This entry looks for the share of P replaced by As at which LiMgP (half-Heusler) has a lattice parameter a of 6.15 Å, within 0.01 Å. The runs use rev-vdW-DF2 in CP2K 2026.2. Runs are available only at 0, 25, 50 and 75 %.

Starting at 0 % gives a value of 6.00 Å. An extreme setting was tried first. The value it gave was too low. Only one direction is left open. With 50 %, the value is 6.09 Å. The last two points, joined by a straight line, meet the target at about 83 %. The closest setting on offer is 75 %. There the value is 6.15 Å. The result meets the target within the tolerance. No further runs are needed.